# Which of the sheets that contain antimony reaches the wanted effective electron mass

Among 12 sheets that contain antimony, which has an effective electron mass of 0.581 mₑ, within 0.080 mₑ? To find out, we calculated the effective electron mass of one candidate at a time with r2SCAN+D3(BJ) in GPAW. For each candidate, the minimum direct gap is already known from earlier calculations, as listed below.

```
candidate,form,minimum direct gap (eV)
Ge3Sb2O9,single layer,4.7
BiSb3Te5Se,single layer,1.1
SbPO4,single layer,5.2
GaSb3Te2SeS3,single layer,0.7
Sb2Te3,single layer,1.1
BiSbTe3,2 layers,0.7
BiSbS3,2 layers,1.3
AgSbP2Se6,single layer,1.8
BiSbTeSe2,2 layers,0.9
Bi3SbTe6,single layer,1.3
BiSb3Te2Se4,single layer,1.2
SbI3,single layer,2.6
```

For sheets that contain antimony, earlier results indicate that the effective electron mass is mostly larger where the minimum direct gap is larger. The choice of candidates follows this trend. The first candidate is GaSb3Te2SeS3, whose effective electron mass comes out as 0.371 mₑ. This is too low, so the next candidate should have a larger minimum direct gap. We chose BiSbTeSe2, with a minimum direct gap of 0.9 eV, which gives 0.111 mₑ. Here the rule of thumb does not hold: BiSbTeSe2 moves the result away from the target. Other factors besides the minimum direct gap evidently matter, and the search continues. Since the result is too low, we moved to a larger minimum direct gap and calculated BiSbS3 (1.3 eV), obtaining 0.328 mₑ. The linear estimate based on the last two results is a minimum direct gap of about 1.8 eV. We therefore calculated AgSbP2Se6, whose minimum direct gap of 1.8 eV is the closest among those left, and obtained 0.528 mₑ. That matches the target of 0.581 mₑ, so this is the crystal sought, found after four runs.